Which of 11 crystals of space group Pmc2_1 has a minimum direct gap of 0.9 eV within 0.1 eV is determined by r2SCAN+rVV10 calculations in VASP, one candidate at a time. The calculations use structures relaxed with rev-vdW-DF2. The mean atomic mass of each candidate is already known:

| candidate | mean atomic mass (u) |
|---|---|
| HfWO5 | 63.2 |
| Ge2SeS | 64.1 |
| SrGeS2 | 56.1 |
| WCl2O2 | 57.3 |
| WMoTe3S | 115.8 |
| GeSnS2 | 63.9 |
| WSnO5 | 54.6 |
| TiWO5 | 44.5 |
| WMoO6 | 47.0 |
| ZrWO5 | 50.7 |
| GePbS2 | 86.0 |

The choice is guided by earlier results for crystals of space group Pmc2_1: where the mean atomic mass is higher, the minimum direct gap is mostly smaller. The search begins with ZrWO5, at 1.4 eV. The value is above the target. A candidate with a higher mean atomic mass, GeSnS2 at 63.9 u, gives 1.4 eV. Since the value exceeds the target, Ge2SeS follows, with a higher mean atomic mass (64.1 u) and a result of 1.3 eV. To lower the result, GePbS2 is chosen for its higher mean atomic mass of 86.0 u. It gives 1.5 eV. Against the rule of thumb, GePbS2 moved the result away from the target. The mean atomic mass is not all that counts, and the search goes on. Since the value exceeds the target, WMoTe3S follows, with a higher mean atomic mass (115.8 u) and a result of 0.9 eV. This crystal satisfies the target within tolerance and is the one sought.